# LaLuAl2O6 (R32): minimum direct gap against biaxial strain in the (0001) plane

LaLuAl2O6 (R32): which biaxial strain in the (0001) plane gives a minimum direct gap of 5.002 eV, to within 0.050 eV? Calculations with PBE+D3(BJ) in CP2K should answer this. Before these runs the structures were relaxed with a different method, PBE. Calculations are limited to the settings 0, +1, +2 and +3 %.

The first calculation, at +3 %, comes out at 4.650 eV. A value below the target at the end of the range leaves only one direction open. The run with +1 % comes next and gives 5.127 eV.

Target bracketed by +1 % and +3 %. Run at +2 % in between gives 4.890 eV. The target of 5.002 eV lies between the results of the neighbouring settings +1 % and +2 %. Both fall outside tolerance, so the search stops here. +2 % is the nearer, at 4.890 eV. A straight line between them meets the target at roughly +1.5 %.